This section determines the pressure at which HfTi3Si6Ge2 (P2) attains a lattice parameter a of 4.80 Å, with a tolerance of 0.01 Å. All runs use PBE in CP2K 2026.2. Only the settings 0, 3, 6 and 12 GPa can be computed.

The search starts at 0 GPa, where the value is 4.94 Å. At this stage the value is too high. Because pressure usually shortens the lattice parameters, the search moves to 3 GPa. The result is 4.90 Å. A linear estimate from the last two runs puts the target near 10.5 GPa. We run at 12 GPa, the closest available setting, and obtain 4.81 Å. The target is reached at 12 GPa, where the value is 4.81 Å. This took three runs.